Candidate by candidate, revPBE calculations in Quantum ESPRESSO test 8 single layers for an ionisation energy within 0.06 eV of 5.24 eV. The following table collects the mean nearest-neighbour distance of each candidate, as known from earlier calculations.

```
candidate  mean nearest-neighbour distance (Å)
HfBrN                                    2.402
ZrMo2O8                                  1.794
InCl                                     2.875
InI                                      3.285
MoS2                                     2.420
InBr                                     3.053
MoSe2                                    2.550
HfNCl                                    2.346
```

For single layers, earlier results link the two properties in opposite directions: where the mean nearest-neighbour distance is larger, the ionisation energy is mostly lower. That pattern steers the search.

We begin with InI, which gives 4.98 eV. To raise the value, we try InBr, with a mean nearest-neighbour distance of 3.053 Å, which is smaller. It returns 5.11 eV. A linear estimate from the last two results points to a mean nearest-neighbour distance near 2.821 Å. The closest candidate left is InCl, at 2.875 Å, which yields 5.25 eV. With that, the search finds its crystal and ends.